### Mean nearest-neighbour distance of Co2Ni4Pd (R-3m) as a function of biaxial strain in the (0001) plane

Calculations with PBE in VASP were used to find the biaxial strain in the (0001) plane giving Co2Ni4Pd (R-3m) a mean nearest-neighbour distance of 2.4787 Å, within 0.0005 Å. No runs were possible between or beyond the listed settings, which were -1.2, 0, +1.2 and +2.4 %.

A first run at 0 % gave 2.4819 Å.

The result up to this point was too high, and stretching a crystal usually moves its atoms apart. The search therefore went on with -1.2 %, which gave 2.4785 Å.

With this the target was reached within the tolerance. The search took two runs in total.

The runs, interpolated, placed an exact 2.4787 Å near -1.13 %.